The question was at which pressure the minimum direct gap of YSc6InN8 (C2/m) would come to 0.306 eV, with a tolerance of 0.004 eV. Calculations with AM05 in VASP were used to answer it. Before these calculations, the structures were relaxed with PBE. Runs could be carried out only at 0, 3, 6, 9 and 12 GPa.

We started at 0 GPa, which gave 0.348 eV. The opening run sat at one end of the range of settings, and its result was too high. That left settings on one side only, and the run at 3 GPa that followed gave 0.326 eV. From the last two runs, a linear estimate placed the target near 5.7 GPa. We used the closest available setting, 6 GPa, and obtained 0.304 eV. That result was close enough to 0.306 eV, so the search stopped after three runs.